## Matching a wanted lattice thermal conductivity at 300 K in Li2O (antifluorite) by changing the biaxial strain in the (111) plane

You want to know what biaxial strain in the (111) plane brings the lattice thermal conductivity at 300 K of Li2O (antifluorite) to 17.04 W/(m K), give or take 0.40 W/(m K). I find out with PET-OMat-S in UPET. I can run the calculations at -1.2, 0, +1.2 and +2.4 % and at no other settings.

At 0 %, the first run comes out at 20.12 W/(m K). Too high so far, and one point does not show which way to move. A second run at +2.4 % gives 13.89 W/(m K). A straight line through the last two results points to about +1.2 %. I run +1.2 %, the closest setting available, and it gives 17.05 W/(m K). It falls within the tolerance, which ends the search after three runs.